The question here is which of 14 crystals that contain gallium has a minimum direct gap of 0.29 eV, within 0.06 eV, with the minimum direct gap calculated for one candidate at a time at the LDA level in GPAW. The geometries entering these calculations stem from an earlier relaxation with PBE+D3(BJ).

The table below gives the mean atomic mass of each candidate, which is known beforehand.

```
candidate          mean atomic mass (u)
Ga3InS4 (P3m1)                     56.5
GaAgBr4 (C2/m)                     82.9
GaIn3Se3S (P3m1)                   85.4
GaIn3Se3S (Cm)                     85.4
Ga3InSe3S (P3m1)                   74.1
AlGaBN3 (P6_3mc)                   24.9
Ga4Te2SeS (Cm)                     80.6
Al2Ga5InS8 (P3m1)                  48.4
GaB5P2N4 (Cm)                      20.1
Ga8Se5S3 (P3m1)                    65.6
Al3Ga5Te8 (P3m1)                   90.6
Al3Ga5S8 (P3m1)                    42.9
Ga2InSe2S (Cm)                     74.0
Al3Ga5Se8 (P3m1)                   66.3
```

Among crystals that contain gallium, earlier results indicate that a higher mean atomic mass mostly goes together with a smaller minimum direct gap, which served as a guide in selecting the next candidate.

The first candidate is AlGaBN3, whose minimum direct gap comes out as 1.85 eV. The value lies above the target, which points to a candidate whose mean atomic mass is higher. For GaIn3Se3S (P3m1), with 85.4 u, the result is 0.26 eV. As this result meets the target within the tolerance, this crystal is the one being looked for, and the search was complete after two runs.